A target density among crystals of three elements

Our search covers 13 crystals of three elements. The target is a density of 3.697 g/cm³ with a tolerance of 0.300 g/cm³. Each step is one calculation with PBE in CP2K.

Each candidate comes with a known mean atomic mass, as listed here.

| candidate | mean atomic mass (u) |
|---|---|
| Sr2CdP2 (Ibam) | 70 |
| ZrTiO4 (Pnc2) | 34 |
| ZrTiS4 (P-4m2) | 45 |
| TaNbAl6 (P4/mmm) | 54 |
| TiTaSi4 (P2/c) | 57 |
| ZrHf3C4 (R-3m) | 84 |
| ZrNiSi2 (P4/mmm) | 52 |
| Mg2As2O7 (C2/m) | 28 |
| Sc2SeO2 (I4/mmm) | 40 |
| Hf2CO (P-3m1) | 96 |
| Ti2SiGe (C2/m) | 49 |
| BaCdF4 (P4/mmm) | 54 |
| WSiGe2 (P-4m2) | 89 |

We can make use of earlier results for crystals of three elements. In those, the mean atomic mass and the density mostly rise together, so a higher mean atomic mass points to a higher density.

We start the search with Sc2SeO2 and obtain 4.442 g/cm³. We are above the target, so the next crystal should have a lower mean atomic mass. ZrTiO4 fits, with 34 u, and gives 4.814 g/cm³. With ZrTiO4 we moved away from the target, not toward it. The mean atomic mass is a guide, not a rule, so the search continues. We are above the target, so the next crystal should have a lower mean atomic mass. Mg2As2O7 fits, with 28 u, and gives 3.749 g/cm³. The result lies within the tolerance, so we have found the crystal we wanted after three runs.